Among 12 mercury-doped crystals, a crystal with a change in volume per atom of 5.6 % (tolerance 0.2 %) is sought. Each candidate is calculated separately with PBEsol in VASP.

The candidates and their distance to the site's neighbours, as obtained in earlier calculations:

```
candidate  crystal structure                      defect  mean distance to neighbours (Å)
GaInN2                 P-4m2  Hg-doped, cell of 32 atoms                             2.27
Al2Cu                   Cmcm  Hg-doped, cell of 36 atoms                             2.80
AlNi4As3               P-6m2  Hg-doped, cell of 32 atoms                             2.55
CaTaAlO5                C2/c  Hg-doped, cell of 32 atoms                             2.13
BN               zinc blende  Hg-doped, cell of 54 atoms                             1.96
AlCuCl4                P-42c  Hg-doped, cell of 24 atoms                             2.50
Al2AsPO8                 I-4  Hg-doped, cell of 24 atoms                             2.14
AgInTe2                 R-3m  Hg-doped, cell of 28 atoms                             3.03
InAlSb2                  R3m  Hg-doped, cell of 28 atoms                             2.78
ZnAl2O4               spinel  Hg-doped, cell of 28 atoms                             2.22
Al2GaInN4                 Pm  Hg-doped, cell of 32 atoms                             2.26
BaMg2Tl              Heusler  Hg-doped, cell of 32 atoms                             3.20
```

The choice is guided by earlier results for mercury-doped crystals: in these, the change in volume per atom is mostly smaller where the distance to the site's neighbours is larger.

Candidate 1: Hg-doped Al2GaInN4. Calculated change in volume per atom: 2.4 %.

The value is too low. Hg-doped BN, with its smaller distance to the site's neighbours of 1.96 Å, is calculated next and yields 5.6 %.

The search is complete: the crystal sought has been identified after two runs.